# How a crystal with a target minimum direct gap is picked out from crystals that contain selenium

The task is to find which of 10 crystals that contain selenium has a minimum direct gap of 0.65 eV, within 0.03 eV. For this, the minimum direct gap of one candidate after another is calculated with PBE, using VASP. The crystal structures used here had been relaxed beforehand with a different method, PBEsol. Before the search is started, the mean atomic mass is known for every candidate, as shown below.

| candidate | structure | mean atomic mass (u) |
|---|---|---|
| Pb6SeS5 | C2/m | 124 |
| Ge5Te4Se | R3m | 95 |
| Sn4TeSe4S3 | P3m1 | 85 |
| InTlTeSe | Ima2 | 131 |
| Zr2HfSnSe8 | I-4 | 93 |
| ZrHfSe4 | P2_1/m | 98 |
| Pb4Se3S | Pmmm | 137 |
| SnPb4TeSe4 | R3m | 139 |
| ScGe2Sb3Se8 | C222 | 85 |
| CdPb6Se7 | R-3m | 136 |

Among crystals that contain selenium, a higher mean atomic mass has mostly been found together with a smaller minimum direct gap in earlier results. The search is guided by this rule.

1. The search is started with Pb6SeS5. Its minimum direct gap comes out as 0.24 eV.
2. The value is too low. The next candidate is therefore Zr2HfSnSe8, whose mean atomic mass of 93 u is lower, and 0.64 eV is found for it.

Since the result is close enough to the target, 0.65 eV, this crystal is taken as the answer.